For Na2PdC2 (P-3m1), we need the pressure at which its band gap comes to 0.812 eV within 0.005 eV. We find it with optB88-vdW runs in CP2K 2026.2. All crystal structures used here come from an earlier relaxation with r2SCAN. Any run has to use one of 0, 2.5, 5 and 10 GPa.

Starting at 5 GPa, the calculation yields 0.744 eV. Since the result falls short and a single run cannot show the direction, we probe 2.5 GPa. The result is 0.810 eV. That is close enough to the target of 0.812 eV, and the search stops here.